For WTeSe (P-3m1), the question is which biaxial strain in the (0001) plane gives a minimum direct gap of 1.27 eV, to within 0.02 eV. It is answered with GLLB-SC calculations in GPAW 26.7.0. Structures come from an earlier relaxation with r2SCAN+D3(BJ). Only the following settings can be calculated: -1, 0, +1 and +2 %.

At 0 %, the first result is 1.55 eV.
This is too high, and one run does not show which way to move, so a second run is made at -1 %. It gives 1.69 eV.
A linear estimate from the last two runs puts the target near +2.0 %. The closest setting available, +2 %, gives 1.26 eV.
That meets the target of 1.27 eV within the tolerance, and the search stops after three runs.